Which biaxial strain in the (100) plane gives AlCu2Ag2 (Immm) a mean nearest-neighbour distance of 2.692 Å, to within 0.002 Å? PBE runs in VASP 6.6.1 settle this. The accessible settings are limited to -2.4, -1.2, 0, +1.2 and +2.4 %.

The search starts at −1.2 %, which gives 2.668 Å. So far the value is too low, and stretching a crystal usually moves its atoms apart. Hence the next run uses +1.2 %. Result: 2.693 Å. The result is close enough to 2.692 Å, and the search is complete after two runs.